At which strain along [001] under uniaxial stress does the volume per atom of Si5C (I-4m2) reach 16.69 Å³, within 0.02 Å³? I answered this with optB88-vdW calculations in CP2K. I have -2, -1, 0, +1 and +2 % to choose from when setting up runs, and nothing in between.

Starting at +1 %, I get 16.77 Å³.

The result so far is too high. Since stretching a crystal usually gives it more volume, I moved to 0 %, which gives 16.69 Å³.

The target of 16.69 Å³ is met within the tolerance, and the search stops.